**The c-axis product of resistivity and mean free path of Be (hcp) as a function of pressure**

The aim of this series is to determine at which pressure the c-axis product of resistivity and mean free path of Be (hcp) reaches 24.499 ×10⁻¹⁶ Ω m², within 0.040 ×10⁻¹⁶ Ω m². Calculations with PBE+D3 in VASP are used to answer this. It should be noted that results can be obtained only at 0, 2.5, 5 and 10 GPa.

The initial run was made at 0 GPa and produced 25.272 ×10⁻¹⁶ Ω m².

The first run used the setting at one end of the range, and its value came out too high. That leaves only the settings on one side, so 5 GPa is tried next. It gives 24.813 ×10⁻¹⁶ Ω m².

A linear estimate from the last two results places the target at about 8.4 GPa. The run was made at 10 GPa, the closest setting available, and yielded 24.480 ×10⁻¹⁶ Ω m².

The search is therefore complete, having required three runs in total.